Which of 11 crystals of space group P-4m2 attains a mean nearest-neighbour distance of 2.81 Å, within a tolerance of 0.03 Å? Candidates are calculated in turn, at the HSE06 level in the unnamed code. The candidates, together with their mean atomic mass, already known, are set out below.

```json
[
  {"candidate": "HgPbTe2", "mean atomic mass (u)": 165.7},
  {"candidate": "LiGa3As2Se2", "mean atomic mass (u)": 65.5},
  {"candidate": "Nb6CoRh", "mean atomic mass (u)": 89.9},
  {"candidate": "Ga3CuAs2Se2", "mean atomic mass (u)": 72.6},
  {"candidate": "Zn2SeO", "mean atomic mass (u)": 56.4},
  {"candidate": "In2Ag2SnSb", "mean atomic mass (u)": 114.3},
  {"candidate": "MgCdS2", "mean atomic mass (u)": 50.2},
  {"candidate": "In2Ni2SnSb", "mean atomic mass (u)": 97.9},
  {"candidate": "ScInN2", "mean atomic mass (u)": 46.9},
  {"candidate": "MgCdTe2", "mean atomic mass (u)": 98.0},
  {"candidate": "GeSnC2", "mean atomic mass (u)": 53.8}
]
```

In earlier results for crystals of space group P-4m2, the mean atomic masses and mean nearest-neighbour distances have mostly risen together, a higher mean atomic mass usually meaning a larger mean nearest-neighbour distance. The selection follows this pattern.

For Nb6CoRh, the first crystal calculated, the mean nearest-neighbour distance is 2.61 Å. This is too low, so a crystal with a higher mean atomic mass is taken next: In2Ag2SnSb, whose mean atomic mass is 114.3 u. It gives 2.91 Å. Joining the last two results by a straight line suggests a mean atomic mass near 106.2 u. Among those left, MgCdTe2 (98.0 u) is the nearest and gives 2.81 Å. The result agrees with the target of 2.81 Å to within the tolerance, so this crystal is the one required.